# Adjustment of pressure to meet a band gap specification for AlGa3O6 (Cm)

The task is to locate the pressure at which AlGa3O6 (Cm) reaches a band gap of 2.734 eV, with a tolerance of 0.020 eV. Calculations were done with rVV10 in VASP. Prior to the calculations, each structure was relaxed with PBE. Runs are available only at 0, 2.5, 5, 7.5 and 10 GPa.

Starting at 0 GPa yields 2.304 eV. The first run used the setting at one end of the range, and its value came out too low. Only settings on one side remain, so 2.5 GPa is next. It gives 2.415 eV. On a linear estimate the target lies at about 9.7 GPa. Running at the nearest available setting, 10 GPa, yields 2.724 eV. This lies within tolerance of the target of 2.734 eV, and the search ends after three runs.

All runs described above are listed below in the order they were made.

```
pressure (GPa)  band gap (eV)
0                       2.304
2.5                     2.415
10                      2.724
```